## Screening sheets that contain antimony for a chosen electron affinity

The aim is to find, among 16 sheets that contain antimony, a crystal whose electron affinity is 4.97 eV to within 0.03 eV. Each candidate is calculated in turn with PBE using CP2K. From earlier calculations, the mean nearest-neighbour distance of each candidate is already known:

| candidate | mean nearest-neighbour distance (Å) |
|---|---|
| GeSnSb4Te8 | 3.04 |
| PbSb2Te4 | 3.13 |
| GeBiSbSe4 | 2.75 |
| GeSnSb4Te4Se4 | 2.91 |
| SnBiSbTe4 | 3.12 |
| Bi4Sb2S9 | 2.76 |
| BiSb3Se6 | 2.83 |
| Bi3SbTe6 | 3.00 |
| Sb2Te2S | 2.98 |
| Bi4Sb2Te9 | 3.10 |
| BiSbTe2Se | 3.04 |
| GeSb2Te4 | 3.01 |
| BiSb3Te4S2 | 2.97 |
| GeSnSb4Se8 | 2.84 |
| BiSb3Te4SeS | 2.99 |
| GeSnSb4Te2Se6 | 2.88 |

Among sheets that contain antimony, earlier results indicate that a larger mean nearest-neighbour distance usually goes with a smaller electron affinity. That trend is used to guide the search. For the first candidate, GeSnSb4Se8, the calculated electron affinity is 5.03 eV. As the result lies above the target, the search continues with GeSnSb4Te2Se6, where the mean nearest-neighbour distance is larger at 2.88 Å, and obtains 4.99 eV. That matches the target of 4.97 eV, and the search ends after two runs.